The question here is which pressure sets the volume per atom of CdIn2Se4 (P-42m) to 27.4 Å³, within 0.3 Å³, and we answer it with PBEsol calculations in the unnamed code. Calculations are possible at 0, 0.9, 4.5 and 15 GPa and at no intermediate or further settings.

A first calculation at 0 GPa gives 28.2 Å³. The current result is too high. It is known that pressure lowers the volume per atom. The search accordingly steps to 4.5 GPa, where the value becomes 25.4 Å³.

A straight line through the last two runs reaches the target at about 1.29 GPa. The nearest available setting is 0.9 GPa, and it gives 27.5 Å³. With this value inside the tolerance, no further run is needed.